Out of 12 crystals that contain cadmium, we want the one with a formation energy of -2.3354 eV/atom, within 0.0700 eV/atom. Candidates are calculated in turn with PBE, using VASP 6.6.1. Listed below is the known mean atomic mass for each of the candidates.

```
candidate      structure  mean atomic mass (u)
CsLiCdF4          P4/mmm                    47
MgCd2Te3            P3m1                   105
Be2Cd3S5             R3m                    52
CrCd2O4           I4/mmm                    49
Cs2Y2Cd2Te5Se       Amm2                   115
Zn2Cd2Te3Se         Pmm2                   102
ScInCdO4            Imma                    48
Cd2Hg2SeS3           R3m                   100
Zn2Cd3O5            R-3m                    55
Zn5Cd3O8              Pm                    50
ZnCdO2              P3m1                    52
CdCoSb4           P2_1/c                   110
```

Among crystals that contain cadmium, a higher mean atomic mass has mostly gone with a higher formation energy in earlier results. That guides which candidate we try.

1. We start with Cd2Hg2SeS3: -0.3754 eV/atom.
2. Too high. We move to a lower mean atomic mass and take CsLiCdF4, with 47 u, which gives -2.3375 eV/atom.

So this crystal is the one we were looking for.